The goal is to find the biaxial strain in the (0001) plane at which the in-plane stress of Si3Ge (P3m1) comes to 3.95 GPa, give or take 0.50 GPa. The tool for this is PBE, run in GPAW. Runs were possible at a fixed set of values, namely -3, -1.5, +1.5 and +3 %.

At +1.5 %, the first calculation yields 2.90 GPa. A known effect guides the next step: more stretching needs more tensile stress. The value so far is too low. So the search moves to +3 %. That run gives 5.44 GPa. The search ends without a match. Settings +1.5 % and +3 % are neighbours, and the target of 3.95 GPa lies between their results. Neither result is within the tolerance, though. The closer of the two is +1.5 %, at 2.90 GPa. A straight line between them would reach the target at about +2.1 %.